## Tuning the volume per atom of MgSc4ZnO8 (F-43m) by strain along [001] under uniaxial stress

The target is a volume per atom of 12.036 Å³ for MgSc4ZnO8 (F-43m), with a tolerance of 0.010 Å³. We vary the strain along [001] under uniaxial stress and compute each setting with r2SCAN in VASP. Runs are possible only at -2.4, -1.2, 0, +1.2 and +2.4 %, and the search therefore stays within this set.

The first run, at 0 %, gives 11.987 Å³. So far the value is too low. We know that stretching a crystal usually gives it more volume. The next run therefore uses +2.4 % and returns 12.087 Å³.

From a linear estimate through the last two points, the target lies at about +1.2 %. At the nearest setting, +1.2 %, we find 12.036 Å³. This lies within the tolerance, and the search ends after three runs.